## The minimum direct gap of crystals that contain magnesium and a search for a target value

The task is to find, among 9 crystals that contain magnesium, a crystal with a minimum direct gap of 6.718 eV. The tolerance is 0.200 eV. The calculations use PW91 in PySCF, one candidate at a time. The geometries come from an earlier relaxation with PBE, a separate method.

The table below lists the mean atomic mass of each candidate. These values are already known.

| candidate | structure | mean atomic mass (u) |
|---|---|---|
| KMgF3 | cubic perovskite | 24.1 |
| RbMgF3 | cubic perovskite | 33.4 |
| MgO | rock salt | 20.2 |
| MgTe | rock salt | 76.0 |
| MgS | rock salt | 28.2 |
| MgAgF3 | cubic perovskite | 37.8 |
| MgSe | rock salt | 51.6 |
| MgF2 | rutile | 20.8 |
| CsMgF3 | cubic perovskite | 42.8 |

We use a rule from earlier results for crystals that contain magnesium. In these crystals, the minimum direct gap mostly falls as the mean atomic mass rises. So a higher mean atomic mass points to a smaller minimum direct gap.

1. The first candidate is MgS. Its minimum direct gap comes out at 3.540 eV.
2. This is below the target. A lower mean atomic mass should help. MgF2 has a mean atomic mass of 20.8 u, and its result is 6.762 eV.

This crystal meets the target within the tolerance. No further candidates are needed.